We look for a crystal with a minimum direct gap of 0.9 eV within 0.1 eV among 11 crystals that contain antimony. Each candidate gets its own HSE06@PBE calculation in GPAW 26.7.0. All structures were relaxed with PBE before these calculations.

The candidates and their known mean atomic masses:

```
candidate         mean atomic mass (u)
K3BiSbCl9 (P3m1)                 54.79
KNaNbSbO6 (Pmmm)                 37.27
Al2GaSbN2 (P2_1)                 45.58
Al4In4SbAs7 (Pm)                 75.84
LiSbO2 (R-3m)                    40.17
Li2TaSbO6 (P4/m)                 41.26
Sr2NbSbO6 (Pmm2)                 48.59
GeSnSb4Se8 (Cm)                  93.58
SrMg2Sb2 (P-3m1)                 75.95
MgSiSb2 (I-42d)                  73.98
B3SbP2 (P3m1)                    36.02
```

For crystals that contain antimony, earlier results link a higher mean atomic mass mostly to a smaller minimum direct gap. We pick candidates with this in mind.

K3BiSbCl9 comes first. Its minimum direct gap is 3.6 eV.

The value lies above the target, so the next candidate has a higher mean atomic mass: GeSnSb4Se8 at 93.58 u, giving 0.5 eV.

The result falls short of the target. Next comes Al4In4SbAs7, whose mean atomic mass is lower at 75.84 u, and it yields 0.9 eV.

The result satisfies the target 0.9 eV, so the search ends here. It takes three runs.